# Setting the minimum direct gap of Ga3InTeSe3 (P3m1) through the biaxial strain in the (0001) plane

Goal: the biaxial strain in the (0001) plane at which Ga3InTeSe3 (P3m1) has a minimum direct gap of 0.316 eV, within 0.020 eV. Calculations with PBEsol+D3(BJ) in SIESTA 5.4.2. Geometries come from an earlier relaxation with PBE+D3(BJ). Settings other than -2.4, -1.6, -0.8 and 0 % cannot be run.

First run at -2.4 %: 0.792 eV.

Too high at the first run, which used the outermost setting. The next run therefore uses -1.6 % and gives 0.649 eV.

The last two points, joined by a straight line, give about +0.26 %. Closest available is 0 %, giving 0.326 eV.

This lies within tolerance. No further runs are needed.